The biaxial strain in the (001) plane at which the minimum direct gap of ZnAl2O4 (spinel) attains 4.13 eV, to within 0.02 eV, is to be determined. For this purpose, calculations are carried out with PBEsol+U using VASP. Relaxation of the crystal structures had been carried out with r2SCAN before the present calculations were made. The settings open to calculation are restricted to -2.4, -1.2, 0, +1.2 and +2.4 %.

The search is begun at +1.2 %, where 4.21 eV is obtained. The value obtained is too high. To establish which way to go, a further run is carried out at -1.2 %, which yields 4.39 eV. A straight line drawn through the last two points meets the target at about +2.3 %. The next run is carried out at the nearest available setting, +2.4 %, with the result 4.12 eV. Since this falls within the tolerance, the search is complete, three runs having been made.